# Which value of the biaxial strain in the (0001) plane gives TaNb5N6 (P-62m) the wanted mean nearest-neighbour distance

The aim was a mean nearest-neighbour distance of 2.175 Å for TaNb5N6 (P-62m), within 0.001 Å, by varying the biaxial strain in the (0001) plane. Calculations used PBEsol in VASP. Only -1.6, -0.8, 0, +0.8 and +1.6 % are available as settings for the runs.

The run at 0 % gives 2.187 Å.

It is known that stretching a crystal usually moves its atoms apart. The result so far was too high, so the next setting was −1.6 %. This gave 2.175 Å.

The search stops here, since the result matches 2.175 Å within the tolerance.